The aim of this search is the share of Hg replaced by Pb that brings the mean nearest-neighbour distance of HgS (zinc blende) to 2.5902 Å within 0.0100 Å. All runs use MS-B86bl in VASP 6.6.1. For this question I am limited to the settings 0, 25, 50, 75 and 100 %, and I cannot place runs between them.

At 25 % I get 2.6320 Å. That is too high, but from one run I cannot yet say which way the setting should change. A second run at 75 % gives 2.7146 Å. The last step went the wrong way. The next run, at 0 % on the opposite side, gives 2.5850 Å. This is within the tolerance, so I stopped the search after three runs. The runs, interpolated, give about 2.8 % as the setting for exactly 2.5902 Å.